We ask at which strain along [010] under uniaxial stress the density of AlFePtRh (Pmmm) reaches 11.185 g/cm³, within 0.005 g/cm³, and answer this with PET-OMat-S calculations in UPET. Runs are available at 0, +1, +2 and +3 % and at no other settings.

The first run, at 0 %, gives 11.289 g/cm³. The value so far is too high. Since stretching a crystal usually lowers its density, the next run moved to +2 %, which gave 11.219 g/cm³. A straight line through the last two runs reaches the target at about +3.0 %. The nearest available setting is +3 %, which gives 11.183 g/cm³. This meets the target of 11.185 g/cm³ within the tolerance, which concludes the search.